Goal: find among 13 crystals that contain niobium one with a minimum direct gap of 1.6 eV within 0.2 eV. Candidates are calculated one after another using HSE06 in VASP. Before these calculations, the geometries were relaxed with r2SCAN.

Already available for all candidates: the mean atomic mass.

| candidate | structure | mean atomic mass (u) |
|---|---|---|
| Nb2S5 | C2/c | 49.44 |
| TaNbO5 | Cmcm | 50.55 |
| LaScTaNbO8 | P2 | 48.81 |
| NbTlPt | half-Heusler | 164.12 |
| LiLaNb2O7 | I-4m2 | 40.33 |
| LiNbS3 | R3c | 39.21 |
| K2TaNbO6 | P4/mmm | 44.80 |
| Li2TaNbO6 | R-3 | 38.37 |
| NbRhSn | half-Heusler | 104.84 |
| YScTaNbO8 | P2 | 44.64 |
| RbKNb2O6 | R3m | 40.64 |
| NaNbO3 | R-3 | 32.78 |
| NbCu3Se3S | R3m | 69.06 |

The search relies on earlier results for crystals that contain niobium. In these, the minimum direct gap is mostly smaller where the mean atomic mass is higher.

First: NbCu3Se3S. Result: 2.8 eV.

That is too high. Next comes a crystal with a higher mean atomic mass: NbRhSn, at 104.84 u. It gives 1.6 eV.

This crystal fits. The search is complete after two runs.